**A crystal with the wanted mean nearest-neighbour distance among crystals of space group Pmm2**

Goal: find which of 9 crystals of space group Pmm2 has a mean nearest-neighbour distance of 2.4593 Å, within 0.0200 Å. Candidates are calculated one at a time with PBEsol in VASP 6.6.1.

For guidance, the table gives the mean atomic mass of every candidate, already known.

| candidate | mean atomic mass (u) |
|---|---|
| CaSn2PbO6 | 58.07 |
| Ga5InSb5As | 95.60 |
| V2GeSnH2 | 49.21 |
| Al3Ga3Sb4As2 | 77.25 |
| NbNiSi2 | 51.94 |
| HfTiCuSb3 | 109.20 |
| Fe2Co2Ni3Pd | 64.01 |
| SrCaHf2O6 | 58.07 |
| NbW3Si3Ge | 100.16 |

In earlier results for crystals of space group Pmm2, the mean nearest-neighbour distance is mostly larger where the mean atomic mass is higher. This is used to pick candidates.

1. We start with V2GeSnH2. Its mean nearest-neighbour distance comes out as 2.0915 Å.
2. The value falls short, so we choose a higher mean atomic mass. Al3Ga3Sb4As2, with 77.25 u, gives 2.5702 Å.
3. Linear estimate from the last two results: mean atomic mass about 70.75 u. Nearest remaining: Fe2Co2Ni3Pd, with 64.01 u, giving 2.4661 Å.

This crystal fits the target within tolerance, so the search stops here.